Data for ZnGeN2 (R-3m): minimum direct gap against biaxial strain in the (10-10) plane

At which biaxial strain in the (10-10) plane does the minimum direct gap of ZnGeN2 (R-3m) reach 2.012 eV, within 0.020 eV? This is determined by calculations with HSE06@PBE in GPAW 26.7.0. The structures used here were obtained beforehand by relaxation with PBEsol. No settings other than 0, +0.5, +1 and +1.5 % were considered in the calculations.

The search is started at 0 %, where 2.101 eV is obtained. The extreme setting used first gave too high a value. Consequently, only the settings on one side were left to be tried, and the run with +0.5 % followed, yielding 2.014 eV. The target 2.012 eV is thereby reached within the tolerance, and no further runs were made.